Calculations with PET-OMat-S in UPET 0.3.1 are used to establish the pressure that gives NiSnPF (P4/mmm) a mean nearest-neighbour distance of 2.305 Å, to within 0.003 Å. Runs are limited to the following settings: 0, 4, 8 and 12 GPa.

A first calculation is made at 0 GPa, with the result 2.350 Å.
Because pressure usually brings the atoms closer together, a value that is too high indicates on which side the search should continue. Accordingly, 8 GPa is tried next, and 2.304 Å is obtained.
Agreement with the target within the tolerance is reached, and the search is closed, two runs having been made.
Interpolation between the calculated points places exactly 2.305 Å at roughly 7.83 GPa.